# Finding the strain along [001] under uniaxial stress that gives LuF3 (ReO3 type) a set density

The density of LuF3 (ReO3 type) depends on the strain along [001] under uniaxial stress. We look for the setting that gives 5.02 g/cm³, within 0.01 g/cm³. Each run uses WC in SIESTA. Our data set gives results at -1.2, 0, +1.2 and +2.4 % only.

The search starts at 0 %, with a result of 4.96 g/cm³.

Here stretching a crystal usually lowers its density. Our result is too low, so −1.2 % is the sensible next step. It yields 5.02 g/cm³. This meets the target of 5.02 g/cm³. The search ends.